The question was which of 8 crystals of space group Imm2 that contain germanium has a longitudinal speed of sound of 3.74 km/s, within 0.09 km/s. I calculated the longitudinal speed of sound one candidate at a time with PET-OMat-S in UPET. Here are the known values of the mean atomic mass for all the candidates.

| candidate | mean atomic mass (u) |
|---|---|
| Si3Ge7 | 59.3 |
| TaNbGe2BiSb | 125.0 |
| Si2Ge7Sn | 68.3 |
| Li3Co4Ni2Ge3 | 49.3 |
| Li2GeTe3 | 78.2 |
| SrEuSiGe3 | 80.9 |
| Si2GeSnC2 | 45.3 |
| Ta2V2Si7Ge | 61.1 |

Among crystals of space group Imm2 that contain germanium, a higher mean atomic mass has mostly gone with a lower longitudinal speed of sound in earlier results. That steered which candidate I picked next. I started with Li3Co4Ni2Ge3, which gave 5.84 km/s. Too high, so I picked SrEuSiGe3, whose mean atomic mass of 80.9 u is higher. Its result was 3.74 km/s. That puts it within the tolerance, so I stopped the search with this crystal.